A search of zinc vacancies in crystals that contain selenium for a given defect formation energy

Which of 11 zinc vacancies in crystals that contain selenium reaches a defect formation energy of 3.225 eV, within 0.060 eV? Candidates are calculated one after another with SevenNet-l3i5 in SevenNet.

Earlier calculations give the maximum shift of a host atom for each candidate:

```
candidate    crystal structure                                               defect  max. shift of a host atom (Å)
Zn3TeSeS                  P3m1  Zn vacancy (next to 3 S and 1 Se), cell of 23 atoms                           0.15
Zn3Cd2SeS4                 R3m           Zn vacancy (next to 4 S), cell of 39 atoms                           0.13
Zn2SeS                   P-4m2                         Zn vacancy, cell of 31 atoms                           0.26
Zn5Se2S3                   R3m           Zn vacancy (site 4 of 5), cell of 29 atoms                           0.15
Zn6SeS5                   P3m1           Zn vacancy (site 5 of 6), cell of 35 atoms                           0.29
Mg2Zn3CdSe6               P3m1           Zn vacancy (site 1 of 3), cell of 35 atoms                           0.14
ZnHgSeS                    R3m                         Zn vacancy, cell of 27 atoms                           0.24
Zn4CdTe4Se                 R3m           Zn vacancy (site 1 of 4), cell of 29 atoms                           0.25
Zn3Te2Se                Cmc2_1           Zn vacancy (site 1 of 3), cell of 23 atoms                           0.27
Zn2Cd3SeS4                 R3m  Zn vacancy (next to 3 S and 1 Se), cell of 29 atoms                           0.23
Zn4TeSeS2                   Pm           Zn vacancy (site 2 of 4), cell of 31 atoms                           0.32
```

The choice is guided by earlier results for zinc vacancies in crystals that contain selenium: where the maximum shift of a host atom is larger, the defect formation energy is mostly lower.

1. The search starts with the Zn vacancy in Zn3TeSeS: defect formation energy is 2.353 eV.
2. The result is below target. Next is the Zn vacancy in Zn3Cd2SeS4, with a smaller maximum shift of a host atom of 0.13 Å, giving 3.465 eV.
3. A straight-line estimate gives a maximum shift of a host atom of about 0.13 Å. Of the remaining candidates, the Zn vacancy in Mg2Zn3CdSe6 at 0.14 Å is nearest. Result: 3.229 eV.

With this result inside the tolerance, this crystal is the answer. The search ends.